The task is to find, among 8 crystals that contain scandium, a crystal whose effective hole mass is 1.4 mₑ within 0.1 mₑ. Each candidate is calculated in turn with PBE, using CP2K 2026.2. Before these calculations were made, each structure was relaxed using PBEsol.

The following table lists the band gap of the candidates, as found in earlier calculations.

| candidate | band gap (eV) |
|---|---|
| ScAlGaInSe6 (R3) | 0.56 |
| LaScZnO4 (I4mm) | 0.44 |
| ScInSi2O7 (C2) | 3.67 |
| MgScGaO4 (R3m) | 3.28 |
| Y2ScGaN4 (R-3m) | 0.58 |
| KScTi2O6 (I-42m) | 2.04 |
| Sc2AlInN4 (R3m) | 0.96 |
| ScAl5N6 (P3m1) | 3.07 |

Earlier results for crystals that contain scandium show that those with a larger band gap mostly have a larger effective hole mass. We use this to guide the choice. We begin with ScInSi2O7, and its effective hole mass is found to be 2.4 mₑ. Too high, so a smaller band gap is wanted. We take Sc2AlInN4 (0.96 eV), which yields 0.6 mₑ. Drawing a straight line through the two most recent results, we expect the target near a band gap of 2.16 eV. The closest remaining candidate is KScTi2O6, at 2.04 eV, which yields 1.1 mₑ. A straight line through the last two results puts the target at a band gap of about 2.69 eV. Of the candidates left, ScAl5N6 (3.07 eV) comes nearest, and it gives 1.4 mₑ. This crystal is therefore the one we wanted, found after four runs.